The density of BiPO4 (Cmcm) depends on the biaxial strain in the (010) plane. Runs with PBEsol in VASP are used to find where it comes to 6.117 g/cm³, within 0.010 g/cm³. Runs can only be done at 0, +0.75, +1.5 and +2.25 %. Nothing in between is available.

At 0 %, the first calculation yields 6.325 g/cm³. We know that stretching a crystal usually lowers its density. With the value so far too high, the next setting to try is +1.5 %. It gives 6.181 g/cm³. The linear estimate from the last two runs puts the target near +2.17 %. We run at +2.25 %, the closest setting, and obtain 6.112 g/cm³. This lies within the tolerance, and the search ends.